We search for the share of S replaced by Se that brings the band gap of MnPtS4 (single layer) to 0.380 eV. The tolerance is 0.010 eV. All runs use LDA in GPAW 26.7.0. Before these calculations, the structures had been relaxed with PBE. Runs are possible only at 0, 25, 50 and 75 %.

We start at 50 %. The result is 0.239 eV. This lies below the target. A second run at 75 % should show which way to go. It yields 0.215 eV. The value moved away from the target. So we turn around and run at 0 %. The result is 0.425 eV. A straight line through the last two runs reaches the target at about 16 %. The nearest available setting is 25 %. It gives 0.383 eV. That is within the tolerance. The search ends at 25 %, with 0.383 eV, after four runs.